The goal is a density of 3.26 g/cm³, within 0.10 g/cm³, and the candidates are 9 crystals that contain chlorine. Calculations with PBE in VASP are done for one candidate at a time.

The table below lists the mean atomic mass of each candidate, which is already known.

| candidate | structure | mean atomic mass (u) |
|---|---|---|
| PbBiCl5 | P1 | 84.8 |
| AlClF2 | I4/mmm | 25.1 |
| TlCl | rock salt | 119.9 |
| Sr2Cl3 | P-3m1 | 56.3 |
| AuBCl | P-6m2 | 81.1 |
| RuH4Cl | P-43m | 23.4 |
| RbLa2Cl2 | P-3m1 | 86.8 |
| AgCl | NiAs type | 71.7 |
| SnCl | wurtzite | 77.1 |

Since earlier results for crystals that contain chlorine mostly pair a higher mean atomic mass with a higher density, the mean atomic mass of each candidate serves as a guide to its density.

1. A first calculation for RuH4Cl gives a density of 3.12 g/cm³.
2. Since the value is too low, the next choice is AlClF2, with a higher mean atomic mass of 25.1 u. The result is 2.32 g/cm³.
3. For AlClF2, the value moved away from the target rather than toward it. The mean atomic mass is therefore not all that counts, and the search goes on. Since the value is too low, the next choice is Sr2Cl3, with a higher mean atomic mass of 56.3 u. The result is 3.31 g/cm³.

That value is close enough to 3.26 g/cm³, so this crystal is the one sought, found after three runs.